**Memo: which of the crystals of space group P-4m2 meets the wanted minimum direct gap**

Goal: among 11 crystals of space group P-4m2, find one with a minimum direct gap of 0.6 eV within 0.1 eV. The minimum direct gap is computed with PBEsol in VASP for one candidate after another.

I start from the mean atomic mass, which is available for all candidates:

```
candidate      mean atomic mass (u)
Cs2K3CuTeO2                    67.4
ZrHf3S8                        73.6
SiC3                           16.0
InBN2                          38.4
Hf4Ti2SiGeO16                  48.6
Ga4AsP3                        55.8
Cs2Ge2Br3Cl3                   75.7
Mg3CdTe4                       87.0
Li4Ti2SiGeO10                  21.3
NaIn3P2Te2                     85.6
Al2Ga2As3P                     56.1
```

Earlier results for crystals of space group P-4m2 show that those with a higher mean atomic mass mostly have a smaller minimum direct gap. This relation guides the choice among the candidates.

For NaIn3P2Te2, the first candidate, I get 0.4 eV.

Below the target, so next comes Cs2Ge2Br3Cl3, whose mean atomic mass is lower at 75.7 u. It gives 0.4 eV.

Since the result is below the target, I picked a crystal with a lower mean atomic mass: ZrHf3S8, at 73.6 u. It gives 0.6 eV.

This crystal meets the criterion, so I stopped after three runs.